**Finding the biaxial strain in the (110) plane that gives Sr2ZrSnO6 (I4/m) a chosen volume per atom**

Calculations with PBE, run in CP2K 2026.2, can tell us at which biaxial strain in the (110) plane the volume per atom of Sr2ZrSnO6 (I4/m) comes to 14.37 Å³, within a tolerance of 0.04 Å³. It helps to keep in mind that the calculations cover just -2, -1, 0, +1 and +2 %, and nothing beyond these settings.

We begin at 0 %, which gives 14.19 Å³. It is known that stretching a crystal usually gives it more volume. Because the result obtained so far is too low, the next run uses +1 %, and it yields 14.39 Å³. This result is within the tolerance, which brings the search to an end. An interpolation between the runs suggests that the value would be exactly 14.37 Å³ at about +0.90 %.